Searching crystals that contain silicon for a wanted formation energy

This search covers 11 crystals that contain silicon. The target is a formation energy of -2.961 eV/atom, within 0.100 eV/atom. We run PBEsol in VASP for one candidate at a time. Earlier calculations give the mean nearest-neighbour distance of each candidate. The table lists them.

| candidate | structure | mean nearest-neighbour distance (Å) |
|---|---|---|
| Zr4Ta4SiCN4 | C222 | 2.1771 |
| Si5SnN8 | R-3m | 1.8409 |
| CoNi5Ir2Si8 | Pm | 2.2855 |
| Si5Pb3 | Amm2 | 2.4895 |
| TiSiO4 | I-4m2 | 1.7990 |
| Zr2TaVSi4 | Pmm2 | 2.6324 |
| WMoSi3Ge | Pm | 2.5928 |
| Na2CaSiO4 | I-42m | 1.8933 |
| Zr2AlSi2 | Immm | 2.5667 |
| Si8Pb5C | R3m | 2.4947 |
| Ni2MoSi3 | R3m | 2.3179 |

Which candidate comes next? For crystals that contain silicon, earlier results help. A larger mean nearest-neighbour distance there mostly means a higher formation energy.

The first candidate is Zr2AlSi2. The calculation gives -0.821 eV/atom. The result is too high. Next comes a crystal with a smaller mean nearest-neighbour distance. We take Na2CaSiO4 (1.8933 Å) and get -2.487 eV/atom. Too high. We move to a smaller mean nearest-neighbour distance and choose TiSiO4, whose mean nearest-neighbour distance is 1.7990 Å. The result is -2.923 eV/atom. So this crystal is the one we wanted. We stop.